We look for the biaxial strain in the (0001) plane at which SnS2 (CdI2 type) has a band gap of 1.30 eV. A deviation of up to 0.01 eV is accepted. Each run is a PBE+D3(BJ) calculation with VASP. Runs are only possible at -0.75, 0, +0.75 and +1.5 %.

At 0 %, the first calculation gives 1.23 eV.

The result lies below the target. A second run at +0.75 % should show the direction. It gives 1.16 eV.

The last two runs suggest, by a straight line, a setting of about -0.75 %. The closest we can use is -0.75 %. It gives 1.30 eV.

That is within the tolerance of the target. The search ends here.